**The pressure that gives Ti (hcp) a chosen mean nearest-neighbour distance**

At which pressure does the mean nearest-neighbour distance of Ti (hcp) reach 2.840 Å? A deviation of 0.005 Å is allowed. The runs use r2SCAN in GPAW. The settings at which a calculation may be performed are restricted to 0, 4, 8, 12 and 16 GPa.

Start at 0 GPa. The result is 2.869 Å.

So far the result was too high. It is known that pressure usually brings the atoms closer together. That pointed to 4 GPa as the next setting. The run gave 2.840 Å. The target is 2.840 Å, and this is within the tolerance. We stop here.